For Na2S (antifluorite), which thickness of a film with (110) faces gives a mean nearest-neighbour distance of 2.7349 Å, within 0.0020 Å? Each run is an LDA calculation in VASP 6.6.1. Only the following settings are available: 6.8, 11.3, 15.8 and 20.3 Å.

At 15.8 Å, the first run gives 2.7285 Å. The result is below the target. To find the direction, a second run is made at 6.8 Å. Result: 2.7043 Å. The step went the wrong way. At 20.3 Å, on the opposite side, the value is 2.7359 Å. This meets the target: 20.3 Å, with 2.7359 Å. It took three runs.

For reference, all runs are shown below in order of execution.

```
thickness (Å),mean nearest-neighbour distance (Å)
15.8,2.7285
6.8,2.7043
20.3,2.7359
```